**Screening films that contain magnesium for a target surface energy**

This search looks for a surface energy of 0.70 J/m², within 0.06 J/m², among 15 films that contain magnesium. Each candidate is calculated in turn, using SevenNet-l3i5 in SevenNet. Below is the mean nearest-neighbour distance for each candidate. These values come from earlier calculations.

```
candidate         crystal structure    film  mean nearest-neighbour distance (Å)
SrMgF4(010)                  Cmc2_1   7.4 Å                                 2.06
MgMnMo2N4(11-20)              P-3m1   7.1 Å                                 2.00
MgBe3O4(11-20)                 P3m1   4.3 Å                                 1.63
MgZnO2(001)                I4_1/amd  10.6 Å                                 2.12
Mg2ZnSnO4(110)                 I4mm   6.5 Å                                 2.03
Mg2SnO4(010)                   Pbam  14.7 Å                                 2.01
MgGaIn2(110)                  I-4m2   4.4 Å                                 3.08
MgAlInO4(11-20)                 R3m   4.9 Å                                 1.92
MgSnN2(11-20)                   R3m   6.8 Å                                 2.03
Mg2ZnO3(010)                   C2/m   4.5 Å                                 2.03
MgZnCdO3(11-20)                P3m1   4.7 Å                                 1.95
MgTe(10-10)                  P6_3mc   4.0 Å                                 2.73
Mg2SeS(110)                  P4/mmm  10.6 Å                                 2.60
MgSnAs2(11-20)                  R3m   8.7 Å                                 2.59
Mg4ZnO5(110)                   I4/m   9.4 Å                                 2.04
```

The search relies on a rule for films that contain magnesium. From earlier results, those with a larger mean nearest-neighbour distance mostly show a lower surface energy.

The first candidate is Mg2SeS(110). Its surface energy comes out as 0.27 J/m².

This is too low. So a crystal with a smaller mean nearest-neighbour distance is next: MgZnO2(001), with 2.12 Å. It gives 0.68 J/m².

This crystal meets the target of 0.70 J/m². The search ends here.